Goal of this search: a lattice parameter a of 4.5581 Å for ZrN (rock salt), with a tolerance of 0.0030 Å. The setting varied is share of Zr replaced by Hf. Calculations use PET-OMat-S in UPET 0.3.1. For this search, the available settings are 0, 25, 50, 75 and 100 %. Values in between cannot be calculated.

First try: 75 %. This gives 4.5491 Å. The result is too low. One run says nothing about direction. So 100 % is tried. The result is 4.5339 Å. Next comes a linear estimate. The last two runs point to about 60 %. At 50 %, the closest setting, the result is 4.5645 Å. The search ends without a match. Settings 50 % and 75 % are neighbours, and 4.5581 Å falls between their results. Both miss the tolerance. Of the two, 50 % comes closest at 4.5645 Å. Linear interpolation puts the target near 60 %.